Aim: the biaxial strain in the (11-20) plane that brings the mean nearest-neighbour distance of Ru4SiGe3 (R3) to 2.4086 Å, within 0.0010 Å. Method: PET-MAD-S 1.6 in UPET 0.3.1. The set of settings I can compute is fixed to -2, -1, 0, +1 and +2 %, and no other setting can be checked.

I begin with a run at 0 % and obtain 2.4165 Å. So far the value is too high. It is known that stretching a crystal usually moves its atoms apart. I therefore choose −2 % as the next setting and obtain 2.4015 Å. From a straight line through the last two results, I expect the target near −1.1 %. At −1 %, the nearest setting I can use, the result is 2.4084 Å. With 2.4084 Å at −1 %, the target of 2.4086 Å is met. I needed three runs.